**A crystal with a given minimum direct gap among crystals that contain selenium**

Goal: a minimum direct gap of 2.154 eV, within 0.080 eV, among 13 crystals that contain selenium. Candidates are calculated singly with HSE06@PBE in GPAW. Before these calculations, all structures were relaxed with a different method, PBE.

Known values of the mean atomic mass for the candidates are listed here.

| candidate | structure | mean atomic mass (u) |
|---|---|---|
| GePb5Se2S4 | C2/m | 116.23 |
| MgZn5Se3S3 | P3m1 | 57.02 |
| Pb3Te2Se | P-3m1 | 159.30 |
| Cd3HgSe2S2 | Pmm2 | 94.99 |
| BaSeS | Cc | 82.79 |
| HfSiGeSe6 | P2 | 83.67 |
| MgCd2TeSe2 | P3m1 | 89.11 |
| Ge3TeSeS | Cm | 76.09 |
| GeSnSb4Se8 | Cm | 93.58 |
| ZnSe | P6_3mc | 72.18 |
| Ge2Sb2Te3Se2 | Cm | 103.28 |
| K2SeBr6 | Fm-3m | 70.73 |
| TlAgSe | Pnma | 130.41 |

Guide for the search: in earlier results for crystals that contain selenium, a higher mean atomic mass mostly came with a smaller minimum direct gap.

1. Starting with MgCd2TeSe2, the minimum direct gap comes out as 1.390 eV.
2. This is too low, so the next candidate has a lower mean atomic mass: MgZn5Se3S3, at 57.02 u. It gives 2.441 eV.
3. A straight line through the last two points reaches the target at a mean atomic mass near 65.78 u. Closest among the rest is K2SeBr6, with 70.73 u, giving 2.799 eV.
4. For K2SeBr6, the result lies further from the target than before. This shows that the mean atomic mass does not determine everything. Since the result is above the target, the next candidate was HfSiGeSe6, with a higher mean atomic mass of 83.67 u. This gave 1.506 eV.
5. From a straight line through the two latest results, the target lies at a mean atomic mass of roughly 77.18 u. We take Ge3TeSeS, with 76.09 u, and obtain 0.196 eV.
6. The rule of thumb fails for Ge3TeSeS, whose result moved away from the target. The mean atomic mass is therefore not the only thing that counts. Because the result is too low, a candidate with a lower mean atomic mass followed, namely ZnSe with 72.18 u. The calculated value is 2.129 eV.

This crystal is the one sought, and the search ends.